In this exercise I search 16 crystals that contain calcium for a formation energy of -0.88 eV/atom, within 0.10 eV/atom, calculating one candidate at a time with SevenNet-0 in SevenNet 0.13.0. Earlier calculations give the volume per atom for each candidate, as listed here.

| candidate | structure | volume per atom (Å³) |
|---|---|---|
| Ca3InO | Pm-3m | 23.07 |
| CaMg2CdO4 | Cm | 14.89 |
| CaPb3 | Cu3Au type | 30.40 |
| Sr5CaGeSnO2 | Amm2 | 26.27 |
| Ba2CaNb4PbO12 | I4/mmm | 13.94 |
| CaHgAs | P6_3/mmc | 24.60 |
| Ca2Al3As3 | P4mm | 21.22 |
| Ca2ZrTiO6 | P4mm | 14.18 |
| Ca2NCl | P-3m1 | 19.76 |
| SrCa6Sn | P4/mmm | 38.26 |
| CaLi4CdSi2 | R-3m | 16.82 |
| Sr2Ca2As2O | Imm2 | 25.64 |
| Ca6GeSnO2 | Fm-3m | 22.00 |
| CaSnS3 | P4mm | 26.45 |
| Ca2ZrSnO6 | I4/m | 13.30 |
| Ca3MgTe8 | R-3 | 34.60 |

To pick candidates, I rely on what earlier results show for crystals that contain calcium: those with a larger volume per atom mostly have a higher formation energy.

Starting with Sr2Ca2As2O, I find -1.66 eV/atom. Since the value is too low, I move to CaPb3, whose volume per atom is larger at 30.40 Å³. The result is -0.33 eV/atom. I draw a straight line through the last two points and read off a volume per atom of about 28.43 Å³. Among those left, CaSnS3 (26.45 Å³) is nearest, and I get -0.89 eV/atom. This is the crystal I was looking for, so the search ends after three runs.